Calculations with PBEsol in SIESTA are used to find the pressure for which KBr (rock salt) attains a volume per atom of 28.2 Å³, to within 0.3 Å³. The settings considered here are restricted to 0, 1.5, 3 and 6 GPa.

At 0 GPa, a value of 34.5 Å³ is obtained. It is known that pressure lowers the volume per atom. With the current value too high, the calculation was therefore repeated at 1.5 GPa, which yielded 32.1 Å³. A straight line through the last two runs reaches the target at about 3.9 GPa. The nearest available setting, 3 GPa, gives 30.4 Å³. From a straight line through the two most recent results, the target is expected at about 4.9 GPa. The run is made at 6 GPa, the nearest available setting, and gives 28.1 Å³. This lies within the tolerance, and the search was concluded after four runs.